Searching crystals that contain gallium for a target bulk modulus

Goal: a bulk modulus of 70 GPa, within 2 GPa, among 8 crystals that contain gallium. Candidates are calculated singly with MACE-MPA-0 in MACE.

From earlier calculations, the candidates have the following volumes per atom:

```
candidate,structure,volume per atom (Å³)
Ga2AsP,R-3m,17.812
Al7GaCu4,R3m,16.186
La2AlGa3Ni2,Amm2,20.260
AlGaIn6Te7S,Cm,32.974
Mg2GaCuTe4,I-42m,31.488
AlGa2In2SbAs4,Cm,27.059
AlGa2Sb3,Imm2,29.815
YGaN2,Cm,14.765
```

Earlier results for crystals that contain gallium show that those with a larger volume per atom mostly have a lower bulk modulus. This guides the choice of the next candidate.

The first candidate is AlGaIn6Te7S, with a bulk modulus of 19 GPa. Too low, so we move to a smaller volume per atom. For Ga2AsP, with 17.812 Å³, the result is 83 GPa. A straight line through the last two results puts the target at a volume per atom of about 20.892 Å³. Of the remaining candidates, La2AlGa3Ni2 comes nearest, at 20.260 Å³, and gives 75 GPa. The value exceeds the target. A crystal with a larger volume per atom is next, AlGa2In2SbAs4 with 27.059 Å³, and it gives 55 GPa. Outcome of the search: no crystal found. The guiding rule, applied to the data collected, narrows the volume per atom of the wanted crystal to the range from 20.260 Å³ to 27.059 Å³. No candidate left untried has a volume per atom inside it. Closest so far: La2AlGa3Ni2, at 75 GPa.